At which pressure does the mean nearest-neighbour distance of Pt2SiGe (Pmn2_1) come to 2.4422 Å, within 0.0020 Å? We find out with PBEsol in GPAW. Our data set gives results at 0, 5, 10 and 20 GPa only.

The search starts at 0 GPa, with a result of 2.4604 Å. Physics points the way here: pressure usually brings the atoms closer together. With the value too high, we pick 5 GPa. The result is 2.4512 Å.

The linear estimate from the last two runs is about 9.9 GPa. The nearest setting we can use is 10 GPa. The result is 2.4426 Å. The result is within the tolerance, so no further run is needed.